Which of these 12 crystals of space group I4/mmm that contain tellurium has a density of states near the Fermi level of 0.45 states/eV per atom, within 0.01 states/eV per atom? We calculate the density of states near the Fermi level one candidate at a time, using PBEsol in the unnamed plane-wave code. The table lists the mean nearest-neighbour distance for each candidate, from earlier calculations.

| candidate | mean nearest-neighbour distance (Å) |
|---|---|
| CdPb2Te2Se | 2.862 |
| ZnPb2Te2Se | 2.710 |
| TlCu2Te2 | 2.776 |
| InPb4Te5 | 3.178 |
| Cd5Te4Se | 2.899 |
| La4InTe3 | 3.203 |
| HgPb2Te2Se | 2.836 |
| Eu2HgTe2Se | 3.010 |
| Ba2CuTeO6 | 2.131 |
| In3Te2S | 2.856 |
| Bi2TeO2 | 2.548 |
| HgSn2Te2Se | 2.876 |

Earlier results for crystals of space group I4/mmm that contain tellurium show that a larger mean nearest-neighbour distance mostly goes with a higher density of states near the Fermi level. This guides the choice.

Start: Bi2TeO2, with a density of states near the Fermi level of 0.04 states/eV per atom. Too low. We choose ZnPb2Te2Se, with a larger mean nearest-neighbour distance of 2.710 Å. It gives 0.15 states/eV per atom. The last two results, on a straight line, point to a mean nearest-neighbour distance of about 3.152 Å. InPb4Te5 (3.178 Å) is nearest and gives 0.16 states/eV per atom. Below target. Next candidate: La4InTe3, whose mean nearest-neighbour distance is larger at 3.203 Å. Result: 0.45 states/eV per atom. This is the crystal that was looked for. The search ends after four runs.